I look for the biaxial strain in the (001) plane that gives NaBH8O7 (P-1) a strain normal to the plane of -1.602 %, within 0.200 %. Method: PBE+D3(BJ), run in VASP. Runs are possible at -2, -1, +1 and +2 % only.

The first run, at -2 %, gives 1.851 %.
I need to correct a value that is too high. Given that a crystal that is stretched in a plane usually gets thinner across it, the setting to try is -1 %. It yields 0.917 %.
A straight line through the last two runs reaches the target at about +1.7 %. The nearest setting available is +2 %, which gives -1.718 %.
That meets the target of -1.602 %, and I end the search.